**Finding the share of Cd replaced by Hg that gives MgZnCd2S4 (P3m1) a chosen band gap**

The aim is a band gap of 0.84 eV for MgZnCd2S4 (P3m1), within 0.05 eV, and the setting to vary is the share of Cd replaced by Hg. Each run is an LDA calculation in SIESTA 5.4.2. The crystal structures had been relaxed beforehand with a different method, PBEsol. Runs are possible at 0, 33.3, 50, 83.3 and 100 %, and at no other settings.

Starting at 0 %, I find 1.66 eV. My first run used a setting at one end of the range, and the value came out too high. That leaves settings on one side only, so I try 33.3 % next, which gives 1.33 eV. Drawing a straight line through the last two results, I expect the target near 83 %. I take the closest available setting, 83.3 %, and get 0.82 eV. This is near enough to 0.84 eV, and the search is finished.